Our target is a distance to the site's neighbours of 2.6992 Å for CdS (rock salt), within 0.0020 Å. We vary the share of Cd replaced by Sb and calculate each setting with PBEsol in the unnamed plane-wave code. Here the calculation accepts only a few settings, namely 0, 6.25, 12.5 and 25 %.

A first calculation at 12.5 % gives 2.7342 Å.

The value lies above the target. A single run gives no direction, so we add a second run at 6.25 %, which gives 2.7069 Å.

The direction is right and the step too short, so we continue to 0 % and obtain 2.6986 Å.

We stop here: 0 % gives 2.6986 Å, close enough to 2.6992 Å, and the search takes three runs.

Interpolating between the runs, we would reach exactly 2.6992 Å at about 0.45 %.